**Search among crystals of space group P4/nmm for a target quasiparticle mass enhancement**

Which of 11 crystals of space group P4/nmm has a quasiparticle mass enhancement of 1.136, within 0.010? The quasiparticle mass enhancement is calculated with PBEsol+DMFT in w2dynamics 1.1.5 on the bands of Quantum ESPRESSO 7.5, one candidate at a time. All calculations start from structures relaxed with r2SCAN. The calculations assume a paramagnet at 600 K. Earlier calculations give the maximum instantaneous d-shell moment for each candidate, as listed below.

```
candidate  max. instantaneous moment of a d shell (μB)
CoSiGe                                             1.3
TaVSi                                              2.0
TiTaN                                              1.5
TiVC                                               1.9
HfTiGe                                             1.6
PtRh                                               1.3
TaPd                                               0.8
TiVAs                                              2.0
TiHg                                               1.7
Cr4GaIn                                            2.4
TaV                                                1.9
```

For crystals of space group P4/nmm, earlier results indicate that the quasiparticle mass enhancement is mostly larger where the maximum instantaneous d-shell moment is larger, which informs the choice of candidate.

Starting with TaPd, the quasiparticle mass enhancement comes out as 1.008. Too low. Next comes CoSiGe, whose maximum instantaneous d-shell moment is larger at 1.3 μB, and it gives 1.140. This matches the target of 1.136 within the tolerance, and after two runs the crystal sought has been found.